Task: find which of 12 crystals of space group Pm that contain selenium has a bulk modulus of 71.2 GPa, within 1.0 GPa. Bulk modulus calculated one candidate at a time with MACE-MPA-0+D3(BJ) in MACE.

Known values of volume per atom from previous calculations, per candidate:

```
candidate,volume per atom (Å³)
HfPtSe2S2,21.616
Sb8TeSe5S6,26.206
Ga2In6Te3Se5,30.488
BiSb3Te4Se2,30.480
AlGa2In5Te3Se5,29.996
Zn4Te3Se,27.053
Al3GaIn4Se4S4,25.718
AlGa3In4Se4S4,25.901
Zn2CdHgSe2S2,24.072
HfSnSe2S2,23.840
Th2Se3S3,26.399
ZrHfTi2Se8,21.241
```

Earlier results for crystals of space group Pm that contain selenium show that a larger volume per atom mostly goes with a lower bulk modulus. This guides the choice of candidates here. Start with Ga2In6Te3Se5: 25.6 GPa. Below target, so smaller volume per atom next: ZrHfTi2Se8, volume per atom 21.241 Å³, gives 71.4 GPa. Accepted as the crystal looked for. Total: two runs.